**Matching a target density within a set of crystals of four elements**

In this protocol the density of 10 crystals of four elements is calculated one crystal after the other with r2SCAN+rVV10 in VASP 6.6.1 until one of them reaches 5.04 g/cm³ within 0.09 g/cm³. The candidates are listed below together with their mean atomic mass, which is known beforehand.

\begin{tabular}{lrr}
\hline
candidate & structure & mean atomic mass (u) \\
\hline
AgWP2Se6 & C2 & 82.75 \\
ZrHfTe2S2 & P2/m & 98.17 \\
ZnCdSeS & Pmm2 & 72.21 \\
Ge2Sb4Te5Se3 & Cm & 107.66 \\
SrLi2Ta2O7 & I4/mmm & 47.95 \\
Mo2Te2SeS & P-6m2 & 93.02 \\
Ge2SnSb2S6 & R3m & 63.62 \\
CoC2S2N2 & C2/m & 25.01 \\
GeBiSbTe4 & C2/m & 130.54 \\
GaInTeSe & P-3m1 & 97.78 \\
\hline
\end{tabular}

Earlier results for crystals of four elements show that those with a higher mean atomic mass mostly also have a higher density, and this guides the choice of the next candidate. The calculation for CoC2S2N2, the first candidate, yields 2.79 g/cm³. This is too low, so the next candidate should have a higher mean atomic mass. We choose AgWP2Se6, whose mean atomic mass is 82.75 u, and obtain 5.73 g/cm³. The straight line through the last two results hits the target near 69.20 u in mean atomic mass. Of the crystals left, ZnCdSeS is nearest, with 72.21 u. It comes out at 5.06 g/cm³. Since the value falls inside the tolerance, the search ends here with this crystal as the one sought.